At what biaxial strain in the (0001) plane does the density of MgZn2O3 (P-3m1) reach 5.733 g/cm³ within 0.020 g/cm³? Runs with PBEsol in VASP settle this. Calculations are available only at 0, +1.5, +3 and +4.5 %, so the answer must be chosen from these settings.

At 0 %, the starting point, the result is 5.846 g/cm³. It is known that stretching a crystal usually lowers its density. The present value is too high, so the search moves to +3 % and obtains 5.629 g/cm³. A linear estimate places the target at about +1.6 %. At +1.5 %, the nearest available setting, the result is 5.735 g/cm³. The target is reached at +1.5 %, where the value is 5.735 g/cm³. In all, three runs were needed.